## Search among crystals that contain strontium for a target density of states near the Fermi level

This search determines which of 13 crystals that contain strontium reaches a density of states near the Fermi level of 0.32 states/eV per atom within 0.01 states/eV per atom. The density of states near the Fermi level is obtained with PBE in ABINIT, for one candidate per run. Structural relaxation was performed separately, with PBEsol.

Each candidate is listed with its mean atomic mass, which does not need to be calculated.

| candidate | mean atomic mass (u) |
|---|---|
| SrYPt4C4 (F222) | 100 |
| Sr2HfNbO6 (P4/mmm) | 54 |
| SrTi2SnS6 (P4/mmm) | 49 |
| Sr3Al2Sn2 (Immm) | 79 |
| SrYIr4C4 (F222) | 99 |
| Sr2InTlHg4 (R-3m) | 162 |
| Sr2ZrNbO6 (P4/mmm) | 46 |
| SrCuH3 (cubic perovskite) | 31 |
| Sr2TiTaO6 (P4/mmm) | 50 |
| SrSi2 (R-3m) | 48 |
| SrTaP2Cl (Ima2) | 73 |
| BaSrSi4 (P2/m) | 56 |
| SrTaP2I (Ima2) | 91 |

Among crystals that contain strontium, a higher mean atomic mass has mostly gone with a higher density of states near the Fermi level in earlier results. The next candidate is chosen on this basis.

Run 1, SrCuH3: 0.05 states/eV per atom. To raise the result, SrYPt4C4 is chosen, whose mean atomic mass is higher (100 u). Its value is 0.45 states/eV per atom. A straight line through the last two results puts the target at a mean atomic mass of about 78 u. Of the remaining candidates, Sr3Al2Sn2 (79 u) comes nearest. It gives 0.31 states/eV per atom. This crystal is the one sought, and the search ends.